Worked example: choosing from crystals that contain selenium by band gap

The task is to find, among 9 crystals that contain selenium, a crystal whose band gap is 1.203 eV within 0.040 eV. Each candidate is calculated in turn with revPBE+D3(BJ), using GPAW 26.7.0. It should be borne in mind that the atomic positions and cell shapes come from a prior relaxation with PBEsol.

Each candidate's mean atomic mass is available in advance, and the values are set out below.

| candidate | mean atomic mass (u) |
|---|---|
| ZnPbSe2 (R-3m) | 107.6 |
| Zn4Cd8Te4Se3S5 (P1) | 86.2 |
| Cd4Se3S (Cm) | 89.8 |
| ZnCd2TeSe2 (Cm) | 96.0 |
| HgCdSe2 (P3m1) | 117.7 |
| Zn4Cd8Te4SeS7 (P1) | 82.3 |
| MgZn2CdSe4 (P3m1) | 72.9 |
| Bi2SeO2 (I4/mmm) | 105.8 |
| Zn4Cd8Te4Se5S3 (P1) | 90.1 |

Earlier results for crystals that contain selenium show that those with a higher mean atomic mass mostly have a smaller band gap. We use this to guide the choice. Starting with Bi2SeO2, the calculation gives 0.542 eV. The result is below the target. The next candidate should have a lower mean atomic mass, and Zn4Cd8Te4SeS7, at 82.3 u, gives 0.903 eV. Since the value is too low, we choose MgZn2CdSe4, with a lower mean atomic mass of 72.9 u, and obtain 1.196 eV. So this is the crystal we were seeking, and no further candidates need be examined.